In this exercise we search among 8 crystals of space group P-4m2 for one whose Grüneisen parameter is 0.59 within 0.02. Each candidate is calculated in turn with LDA in VASP 6.6.1. We start from what earlier calculations have already established, namely the shear modulus of each candidate, given in the table that follows.

| candidate | shear modulus (GPa) |
|---|---|
| Al2PN | 60.95 |
| CdZnS2 | 25.55 |
| MgZnTe2 | 16.77 |
| ZnBeSe2 | 40.73 |
| B2AsN | 183.55 |
| Cd2TeSe | 15.31 |
| ZnCdTe2 | 19.16 |
| HgCdSe2 | 15.24 |

Among crystals of space group P-4m2, earlier results show that a higher shear modulus mostly goes with a larger Grüneisen parameter. This trend helps us decide which candidate to try next. We start with ZnCdTe2, for which the calculation gives 0.71. The value lies above the target, so the next candidate should have a lower shear modulus. We take HgCdSe2, with 15.24 GPa, and obtain 0.24. This is too low, so we turn to a crystal with a higher shear modulus: MgZnTe2, whose shear modulus is 16.77 GPa. It gives 0.58. We have therefore found the crystal we were looking for, after three runs in total.